## Adjusting share of P replaced by As to reach a chosen lattice parameter c in AlGaPN (R3m)

At which share of P replaced by As does the lattice parameter c of AlGaPN (R3m) come to 17.7917 Å, within 0.0300 Å? Calculations with PBE, run in Quantum ESPRESSO, are used to settle this. Runs are possible only at the following settings: 0, 25, 50, 75 and 100 %.

The initial run is made at 25 % and returns 17.6504 Å.

As the result is too low and the direction of change is not yet known, the workflow tries 0 % next and obtains 17.5358 Å.

Drawing a straight line through the two most recent results puts the target near 56 %, so the next run uses the closest available setting, 50 %, and obtains 17.7915 Å.

With this, the target of 17.7917 Å is met within the tolerance, and no further runs are needed.

For reference, the runs described so far are listed below in the order in which they were performed.

```
share replaced (%),c (Å)
25,17.6504
0,17.5358
50,17.7915
```